There are 11 crystals that contain oxygen to choose from. The aim is a band gap of 2.91 eV, within 0.20 eV. Candidates are calculated one after the other with r2SCAN in the unnamed plane-wave code.

The table below gives the formation energy of each candidate, taken from earlier calculations.

\begin{tabular}{lrr}
\hline
candidate & structure & formation energy (eV/atom) \\
\hline
CdCu2SnO4 & P-31m & -1.1405 \\
BaSr2MgSn2O8 & P-3m1 & -2.4446 \\
TiIrO4 & Cmmm & -2.0680 \\
V2Pb3O7 & I4/mmm & -1.8860 \\
HfSnO4 & I4\_1/a & -2.7481 \\
NbAlO4 & Cmc2\_1 & -2.8607 \\
YSc2Cu3O6 & C2/m & -2.5888 \\
Ta3NbGa4O16 & I-42m & -2.5847 \\
YScTaNbO8 & P2 & -3.4469 \\
LiFeAsO4 & Pnma & -1.6451 \\
Sr3Ca3Nb2O8 & Fmmm & -2.4788 \\
\hline
\end{tabular}

Earlier results for crystals that contain oxygen show a pattern. Those with a higher formation energy mostly have a smaller band gap. This guides the choice of candidates.

We begin with YScTaNbO8. The result is 4.21 eV.

The result lies above the target. We therefore turn to a crystal with a higher formation energy: NbAlO4, at −2.8607 eV/atom. Its value is 3.50 eV.

On a linear estimate, the target corresponds to a formation energy of about −2.3736 eV/atom. The nearest remaining candidate is BaSr2MgSn2O8, with a formation energy of −2.4446 eV/atom. It yields 2.94 eV.

The result matches the target of 2.91 eV. This crystal is the one sought.